Finding the biaxial strain in the (001) plane that gives LiAl2Rh (Heusler) the wanted Fermi velocity

At which biaxial strain in the (001) plane does the Fermi velocity of LiAl2Rh (Heusler) reach 8.125 ×10⁵ m/s, within 0.005 ×10⁵ m/s? I answer this question with PBEsol calculations in SIESTA. I can only run the calculation at the following settings: -1, 0, +1 and +2 %.

The first run, at −1 %, gives 8.172 ×10⁵ m/s. My first run used a setting at the end of the range, and its value came out too high. Only settings on one side remain, so I try +1 % next, which gives 8.125 ×10⁵ m/s. That is close enough to the target of 8.125 ×10⁵ m/s, and I stop after two runs.